Mg2Cd2Te3Se (Fmm2): solving for the biaxial strain in the (001) plane at a wanted maximum zone-centre phonon frequency without LO shift

Target: maximum zone-centre phonon frequency without LO shift of Mg2Cd2Te3Se (Fmm2) equal to 269.8 cm⁻¹ within 0.6 cm⁻¹, varying biaxial strain in the (001) plane. Method PBEsol, code VASP. There are no runs outside 0, +0.8, +1.6 and +2.4 %, so intermediate settings cannot be checked.

At +2.4 % the result is 263.0 cm⁻¹. Result of the first run is too low, and it was taken at the outermost setting. The search therefore continues on the only side left, with +0.8 %, giving 268.3 cm⁻¹. From a linear estimate the target lies at about +0.35 %, so next is 0 %, the closest available. It gives 271.1 cm⁻¹. No setting hits the target. 0 % and +0.8 % are neighbours and bracket 269.8 cm⁻¹, but neither result is within the tolerance. The closest is 0 %, at 271.1 cm⁻¹. Linear interpolation between the two puts the target at about +0.37 %.

The table below lists every run from this procedure in the order it was carried out.

| strain (%) | max. phonon at Γ, no LO shift (cm⁻¹) |
|---|---|
| 2.4 | 263.0 |
| 0.8 | 268.3 |
| 0 | 271.1 |